# Which of the crystals that contain tin has the wanted longitudinal speed of sound

There are 10 crystals that contain tin to choose from. The target is a longitudinal speed of sound of 5.80 km/s, with a tolerance of 0.08 km/s. The candidates are calculated one after another with PBE in VASP 6.6.1. The table below lists the volume per atom of each candidate. These values come from earlier calculations.

```
candidate,structure,volume per atom (Å³)
Ca6SnPbO2,Fm-3m,23.0
Mg2SnO4,Pbam,11.5
CuRh2Sn,Heusler,15.0
SnO2,I4_1/amd,14.2
Sc2SnPbO6,R-3,14.6
CdSnSeS,P4/mmm,24.3
HfSnO3,cubic perovskite,14.1
Si3SnO8,C2,16.4
Ba4SnPbO8,P2/m,17.9
SnC,zinc blende,16.5
```

Among crystals that contain tin, a larger volume per atom mostly goes with a lower longitudinal speed of sound. This is known from earlier results. It helps us choose the next candidate.

The first candidate is Ca6SnPbO2. Its longitudinal speed of sound comes out as 5.10 km/s. Since the value is too low, the search moves to a smaller volume per atom. The next candidate is Ba4SnPbO8, with 17.9 Å³. It gives 4.37 km/s. With Ba4SnPbO8, the search moved in the wrong direction. This goes against the rule of thumb. Other things besides the volume per atom must matter. The next step follows. Since the value is too low, the search moves to a smaller volume per atom. The next candidate is Mg2SnO4, with 11.5 Å³. It gives 7.00 km/s. Following a linear estimate, the target should lie at a volume per atom of about 14.4 Å³. No remaining crystal is closer to this than Sc2SnPbO6, at 14.6 Å³. Its result is 5.82 km/s. The result lies within the tolerance. This crystal is the answer, found after four runs.